Which of 11 films that contain boron has an ionisation energy of 8.1 eV, within 0.1 eV? We calculate the ionisation energy for one candidate at a time with LDA in VASP. Earlier calculations give the band gap of every candidate. The values are listed below.

| candidate | crystal structure | film | band gap (eV) |
|---|---|---|---|
| B3SbAs2(100) | Imm2 | 3.5 Å | 0.9 |
| BN(110) | zinc blende | 5.1 Å | 2.4 |
| LiBSe2(11-20) | P3m1 | 8.8 Å | 1.2 |
| BP(110) | zinc blende | 9.5 Å | 0.3 |
| GaBP2(11-20) | R3m | 7.0 Å | 0.7 |
| B6AsP2N3(10-10) | P31m | 13.0 Å | 0.2 |
| B3SbAsP(11-20) | P3m1 | 3.4 Å | 1.2 |
| Al3BAs4(11-20) | R3m | 3.8 Å | 1.5 |
| InBP2(11-20) | R3m | 5.4 Å | 0.2 |
| InBAs2(11-20) | R3m | 3.8 Å | 1.1 |
| NbBO4(110) | I4_1/amd | 4.4 Å | 2.5 |

For films that contain boron, earlier results link the two properties. Those with a larger band gap mostly have a higher ionisation energy. The next candidate is chosen on this basis. First candidate: LiBSe2(11-20). Result: 4.6 eV. This is too low. So a crystal with a larger band gap is next: NbBO4(110), with 2.5 eV. It gives 8.1 eV. This is the crystal the search looked for.